A screen of crystals that contain indium for a chosen minimum direct gap

We search 13 crystals that contain indium for one with a minimum direct gap of 1.8 eV to within 0.1 eV. Candidates are calculated one after another using HSE06@PBE in GPAW. All structures used here were relaxed beforehand with LDA.

The table below lists the known mean atomic mass of every candidate.

```
candidate          mean atomic mass (u)
AlInAsP (Pm)                         62
AlGa2InSb4 (Cm)                      96
AlIn3As4 (Cm)                        84
In4AsP3 (Pmm2)                       78
InAlSb2 (P-4m2)                      96
Al3In3As5P (P3m1)                    69
GaIn3O6 (R3)                         51
Li2InCl5 (I4/m)                      38
MgIn2GeO6 (P-6m2)                    42
GaIn2P3 (P3m1)                       65
AlInS3 (P6_3/mmc)                    48
InHO2 (Pa-3)                         37
AlGaIn2O6 (P-6m2)                    42
```

The choice of the next candidate follows a tendency seen in earlier results for crystals that contain indium, where a higher mean atomic mass mostly goes with a smaller minimum direct gap.

The first candidate is Li2InCl5, with a minimum direct gap of 4.3 eV. Since the result is too high, the next candidate should have a higher mean atomic mass. We choose AlIn3As4, with 84 u, and obtain 1.0 eV. From the last two results, a linear estimate suggests a mean atomic mass of about 73 u. We therefore calculate Al3In3As5P, whose mean atomic mass of 69 u is the closest left, and obtain 1.4 eV. A linear estimate from the last two results places the target near a mean atomic mass of 54 u. The closest remaining candidate is GaIn3O6 (51 u), which yields 3.2 eV. The last two results define a straight line that reaches the target at a mean atomic mass of about 65 u. The nearest candidate still available is GaIn2P3, with 65 u, and its result is 1.5 eV. A straight line through the last two results puts the target at a mean atomic mass of about 63 u. Of the crystals left, AlInAsP comes nearest, with 62 u, and gives 1.8 eV. This crystal matches the target of 1.8 eV within the tolerance and is the one that was looked for.